This search covers 13 films with (11-20) faces. The goal is an ionisation energy of 5.73 eV, within 0.04 eV. Candidates are calculated one at a time with HSE06 in VASP 6.6.1. The crystal structures were relaxed beforehand with PBEsol.

The band gap of each candidate was calculated earlier. The next table gives these values.

```json
[
  {"candidate": "Zn7Al7P5S7N2(11-20)", "crystal structure": "–", "film": "13 Å, N at the surface", "band gap (eV)": 2.76},
  {"candidate": "Al2PN(11-20)", "crystal structure": "R3m", "film": "6.9 Å", "band gap (eV)": 2.22},
  {"candidate": "Hg2SeS(11-20)", "crystal structure": "P3m1", "film": "4.3 Å", "band gap (eV)": 2.31},
  {"candidate": "GeSnTe2(11-20)", "crystal structure": "C2/m", "film": "8.6 Å", "band gap (eV)": 0.71},
  {"candidate": "MgZnHgTe3(11-20)", "crystal structure": "P3m1", "film": "6.7 Å", "band gap (eV)": 2.29},
  {"candidate": "Na3LiS4(11-20)", "crystal structure": "P-6m2", "film": "10.8 Å", "band gap (eV)": 2.27},
  {"candidate": "Pb2SeS(11-20)", "crystal structure": "R-3m", "film": "4.2 Å", "band gap (eV)": 2.28},
  {"candidate": "Si2GeSn(11-20)", "crystal structure": "R3m", "film": "6.1 Å, H-capped", "band gap (eV)": 2.14},
  {"candidate": "HgTe(11-20)", "crystal structure": "wurtzite", "film": "11.5 Å", "band gap (eV)": 1.22},
  {"candidate": "CsTmS2(11-20)", "crystal structure": "R-3m", "film": "4.0 Å", "band gap (eV)": 3.50},
  {"candidate": "AlGaPN(11-20)", "crystal structure": "P3m1", "film": "5.2 Å", "band gap (eV)": 2.16},
  {"candidate": "ScInS2(11-20)", "crystal structure": "–", "film": "7 Å, S at the surface", "band gap (eV)": 1.41},
  {"candidate": "MgGeN2(11-20)", "crystal structure": "P3m1", "film": "9.6 Å", "band gap (eV)": 1.97}
]
```

Earlier data on films with (11-20) faces help here. In these, the ionisation energy is mostly higher where the band gap is larger. This tells us which candidate to try. The first calculation is for MgGeN2(11-20). It gives 5.62 eV. The last result is too low. We therefore try Si2GeSn(11-20), whose band gap of 2.14 eV is larger. This gives 5.13 eV. With Si2GeSn(11-20), the result moved in the wrong direction. The rule of thumb failed here. Other factors besides the band gap must matter. The search goes on. We are below the target. Next is Zn7Al7P5S7N2(11-20), with a larger band gap of 2.76 eV. Its result is 5.93 eV. A linear estimate from the last two results points to a band gap near 2.61 eV. The closest remaining candidate is Hg2SeS(11-20) (2.31 eV). The result is 6.06 eV. Hg2SeS(11-20) did not behave as the rule of thumb predicts. Its result moved away from the target. The band gap is only a rough guide. We go on. We are above the target. Next is Al2PN(11-20), with a smaller band gap of 2.22 eV. Its result is 5.75 eV. The value agrees with 5.73 eV within the tolerance. So this crystal is the one we wanted.